### Finding the pressure that gives Mn3CoSi4 (R3) a chosen lattice parameter a

The task: find the pressure at which Mn3CoSi4 (R3) has a lattice parameter a of 6.359 Å, within 0.004 Å. We calculate with PBE in Quantum ESPRESSO. We treat the settings as a discrete list: 0, 2, 4 and 8 GPa. A run at any value outside this list is not possible.

Our first setting is 2 GPa. It gives 6.342 Å. The value so far is too low. Since pressure usually shortens the lattice parameters, we move to 0 GPa, which gives 6.361 Å. The result matches 6.359 Å within the tolerance, which ends the search. An interpolation gives about 0.21 GPa as the setting for exactly 6.359 Å.